### Adjustment of the volume per atom of NiPt3Si3Ge (Pm) through the pressure

Runs at different values of the pressure were performed with PBE in CP2K 2026.2 in order to bring the volume per atom of NiPt3Si3Ge (Pm) to 14.722 Å³, within 0.060 Å³. The set of settings for which runs are possible is limited to 0, 4, 8, 12 and 16 GPa.

The first calculation, at 0 GPa, gives 15.041 Å³. The last value was found to be too high. This points to the side of 8 GPa, because pressure lowers the volume per atom, and a value of 14.397 Å³ was obtained with that setting. The last two runs define a straight line that meets the target near 4.0 GPa. The closest setting that can be used is 4 GPa, which gives 14.698 Å³. The target of 14.722 Å³ is met at 4 GPa, where 14.698 Å³ is obtained.